Here the question is at which pressure the density of C (diamond) comes to 3.57 g/cm³ (within 0.01 g/cm³). Calculations with PBEsol in VASP provide the answer. Runs are available at 0, 4, 8 and 12 GPa and at no other settings.

At 0 GPa, the starting point, the result is 3.55 g/cm³. The value so far is too low. Since pressure raises the density, the next run moved to 8 GPa, which gave 3.61 g/cm³. A straight line through the last two runs reaches the target at about 2.7 GPa. The nearest available setting is 4 GPa, which gives 3.58 g/cm³. That result lies within the tolerance, and no further runs were needed. The search took three runs in total.

The table below lists all of the runs described above, in the order in which they were carried out.

| pressure (GPa) | density (g/cm³) |
|---|---|
| 0 | 3.55 |
| 8 | 3.61 |
| 4 | 3.58 |